## Search for the thickness of a film with (110) faces that gives InSb (zinc blende) a target minimum direct gap

At which thickness of a film with (110) faces does InSb (zinc blende) have a minimum direct gap of 0.71 eV? A deviation of up to 0.02 eV is accepted. The search uses PBE calculations run in the unnamed plane-wave code. No runs can be made at settings other than 7, 9.4, 11.7 and 14.1 Å.

The first run is made at 7 Å. It gives 0.78 eV. Run 1 used the outermost setting. The value was above the target. Settings past this end do not exist. The search therefore continues inward with 9.4 Å. This run gives 0.71 eV. This value is within the tolerance around the target of 0.71 eV. The search is complete after two runs.